### A search among crystals of space group P3m1 that contain iodine for a given effective electron mass

It is asked which of 10 crystals of space group P3m1 that contain iodine has an effective electron mass of 0.706 mₑ, within 0.020 mₑ. The effective electron mass is calculated with LDA in SIESTA for one candidate at a time.

Earlier calculations provide the band gap for every candidate. These values are collected in the following table.

| candidate | band gap (eV) |
|---|---|
| Be2PI | 1.36 |
| Zn2PI | 0.89 |
| Li4I3Cl | 4.23 |
| Mg2PI | 1.19 |
| Ag2ICl | 0.84 |
| Li3Ag3I5Br | 1.34 |
| Ca2PI | 1.89 |
| Ca2SbI | 1.63 |
| Cu2AuI3 | 0.65 |
| Ca2BiI | 1.57 |

The selection makes use of the observation, from earlier results for crystals of space group P3m1 that contain iodine, that a larger band gap is mostly accompanied by a larger effective electron mass.

As the first candidate, Ca2SbI is taken. Its effective electron mass comes out as 0.605 mₑ. The value is too low. The next candidate is therefore Ca2PI, whose band gap is larger, at 1.89 eV, and for which 0.704 mₑ is obtained. This crystal is therefore the one that was sought, and the search ends.